The aim is to find the biaxial strain in the (0001) plane that brings the mean nearest-neighbour distance of Ge3N4 (P6_3/m) to 1.8498 Å, to within 0.0010 Å. Each run is a calculation with PBEsol in VASP. Calculations are available only at 0, +1, +2 and +3 %.

A first run at 0 % yields 1.8356 Å. So far the value is too low. It is known that stretching a crystal usually moves its atoms apart, and this points to +1 % as the next setting. The calculation there gives 1.8434 Å.

On a straight line through the last two runs, the target falls at roughly +1.8 %. The next run is therefore at +2 %, which gives 1.8494 Å. That is close enough to the target of 1.8498 Å, and the search stops here.

The runs are listed here in the order in which they were made.

| strain (%) | mean nearest-neighbour distance (Å) |
|---|---|
| 0 | 1.8356 |
| 1 | 1.8434 |
| 2 | 1.8494 |